# A search over biaxial strain in the (001) plane for a target density of TaNb2VO10 (P-4)

Using PBEsol in Quantum ESPRESSO 7.5, we look for the biaxial strain in the (001) plane at which the density of TaNb2VO10 (P-4) comes to 5.329 g/cm³, with a tolerance of 0.010 g/cm³. Our runs are limited to the settings -3.6, -2.4, -1.2 and 0 %.

At 0 %, our first run yields 5.057 g/cm³. So far the result is too low. We know that stretching a crystal usually lowers its density. This points to −1.2 %, which yields 5.155 g/cm³.

The last two runs suggest, by a straight line, that the target lies at about −3.3 %. We therefore run at −3.6 %, the closest available choice, and get 5.333 g/cm³. This lies within the tolerance of the target, so the search ends after three runs.